This search looked for the pressure that brought the effective hole mass of Sr2MnGeO6 (P-3m1) to 2.69 mₑ, with a tolerance of 0.01 mₑ, using PBEsol in the unnamed plane-wave code. Calculations could be carried out only at 0, 3, 4.5 and 6 GPa.

A first calculation was made at 0 GPa. The result was 2.81 mₑ. A value that was too high came from the first run, which had used the setting at the end of the range. The search therefore continued with 4.5 GPa on the only side left, and this run gave 2.65 mₑ. A straight line through the last two runs reached the target at about 3.4 GPa. The nearest setting available was 3 GPa, which gave 2.71 mₑ. The search ended without a setting that met the tolerance. The target of 2.69 mₑ lay between the results for the neighbouring settings 3 GPa and 4.5 GPa, but neither was close enough. The closer of the two was 3 GPa, with 2.71 mₑ. A straight line between the two results reached the target at about 3.5 GPa.

The table below lists every run described above, in the order in which it was carried out.

```
pressure (GPa)  hole mass (mₑ)
0                         2.81
4.5                       2.65
3                         2.71
```